### Which of the crystals of space group Cmcm has the wanted volume per atom

MACE-MPA-0 calculations in MACE 0.3.16 are used to find, among 8 crystals of space group Cmcm, one with a volume per atom of 13.359 Å³. A result within 0.700 Å³ counts as a match. Candidates are calculated one by one.

The mean atomic mass of each candidate is already known and listed below.

| candidate | mean atomic mass (u) |
|---|---|
| Ta3Mo | 159.7 |
| Na2Ge2Se5 | 65.1 |
| CoMo3B3 | 54.2 |
| YGa2N3 | 45.1 |
| CuBiSCl2 | 75.1 |
| Ga2Tl2Te3Se | 126.2 |
| SrSnO3 | 50.9 |
| CeGdCuO4 | 60.7 |

Earlier data on crystals of space group Cmcm link the mean atomic mass to the volume per atom. A higher mean atomic mass there mostly means a larger volume per atom. This directs the search.

The first run is for Na2Ge2Se5. Its volume per atom is 28.901 Å³.

This is too high. A crystal with a lower mean atomic mass is next: YGa2N3, with 45.1 u. It gives 11.947 Å³.

Linear estimate from the last two results: mean atomic mass of about 46.8 u. Nearest remaining candidate: SrSnO3, at 50.9 u. Result: 13.752 Å³.

This crystal is the match. The search took three runs.